The aim of this search is to find the biaxial strain in the (001) plane at which the mean nearest-neighbour distance of LaPd3 (Cu3Au type) reaches 2.8664 Å, within 0.0050 Å. Each run is a PBEsol calculation in Quantum ESPRESSO 7.5. Runs are available only at the following settings: -3.6, -2.4, -1.2 and 0 %.

The starting point is 0 %, and the result there is 2.9384 Å. The current result is too high. Since stretching a crystal usually moves its atoms apart, the next setting is chosen on the side that corrects this, which is -1.2 %. It gives 2.9031 Å. A straight line through the last two runs reaches the target at about -2.4 %. The nearest available setting is -2.4 %, which gives 2.8678 Å. With this result inside the tolerance, the workflow stops, having used three runs in total.